## The share of Sr replaced by Ca at which Sr2HgSn (I4/mmm) reaches the wanted volume per atom

For Sr2HgSn (I4/mmm), we want a volume per atom of 31.0 Å³ (within 0.2 Å³) and ask which share of Sr replaced by Ca gives it. Calculations with PBE in VASP were used to find out. The calculations could be done at 0, 25, 50, 75 and 100 % only.

The run at 75 % comes out at 29.7 Å³. That falls short of the target. To find out which direction helps, we made a second run at 50 % and got 30.9 Å³. This meets the target of 31.0 Å³ within the tolerance, which ends the search.